Sought here is the share of Hg replaced by Cd that gives HgTe (zinc blende) a volume per atom of 34.48 Å³ within 0.02 Å³. The values come from PBEsol in the unnamed code. Sampling is restricted to 0, 25, 50, 75 and 100 %, with nothing in between.

First run: 75 %, giving 34.23 Å³. That is too low, and one run does not show which way to go, so a second run follows at 100 %. It gives 34.16 Å³. Moving away from the target calls for a reversal: 50 % yields 34.35 Å³.

Following a straight line through the last two runs leads to about 16 %. At 25 %, nearest to that, the result is 34.42 Å³. Drawing a straight line through the last two points puts the target near 4 %, so 0 % comes next and gives 34.49 Å³. The target of 34.48 Å³ is met within the tolerance, and the search is complete after five runs.